Tuning the mean nearest-neighbour distance of ZrHf2Se6 (single layer) through the share of Se replaced by S

To find the share of Se replaced by S at which ZrHf2Se6 (single layer) attains a mean nearest-neighbour distance of 2.561 Å, within 0.005 Å, we performed a series of r2SCAN calculations with the unnamed code. Since runs are possible only at 0, 33.3, 50, 83.3 and 100 %, the answer is restricted to these values.

The search started from 0 %, which gives a value of 2.678 Å. With the first run at the edge of the range giving too high a value, the search could continue in one direction only, and the run at 33.3 % then gave 2.603 Å.

From a linear estimate through the previous two runs, the target should lie at about 52 %. The closest setting that can be used is 50 %, and it gives 2.589 Å. The straight line defined by the last two results crosses the target at approximately 83 %, so the next run was made at 83.3 %, the nearest available setting. It yields 2.562 Å. This value lies within the tolerance, so the search was complete after four runs.